**Screening crystals that contain oxygen for a target refractive index**

Among 14 crystals that contain oxygen, we want one with a refractive index of 1.873, accepting a deviation of up to 0.040. The candidates are run one by one with PBEsol in the unnamed code.

Below are the values of minimum direct gap for all candidates, as obtained in earlier calculations.

```
candidate         structure  minimum direct gap (eV)
Ba2HfTiO6              Amm2                      3.1
Ba3BPO3            P6_3/mmc                      1.7
CaHf2PbO6              Imm2                      3.4
SrTi2PbO6              Pmm2                      2.2
HfTiO4               P2_1/m                      3.6
BaZr2SnO6             I-42m                      2.6
Be4Se3O               P-43m                      1.6
CO2                  P6_222                      6.4
HfGeO4                F-43m                      4.6
HfO2                   Pnma                      3.3
HfPbO3                  R3m                      3.0
KSrCO3F               P-6m2                      4.2
SrTiO3     cubic perovskite                      2.2
MgZnO2               Pmc2_1                      2.0
```

A useful guide comes from earlier results for crystals that contain oxygen: where the minimum direct gap is larger, the refractive index is mostly lower. Our first calculation was for SrTi2PbO6. Its refractive index is 2.572. The result is above the target, which points to a crystal with a larger minimum direct gap. Next is HfGeO4 (4.6 eV), giving 1.523. A linear estimate from the two most recent results gives a minimum direct gap of about 3.8 eV. The nearest remaining crystal is HfTiO4, with 3.6 eV, and it gives 1.895. This is within the tolerance, so this crystal is the one sought.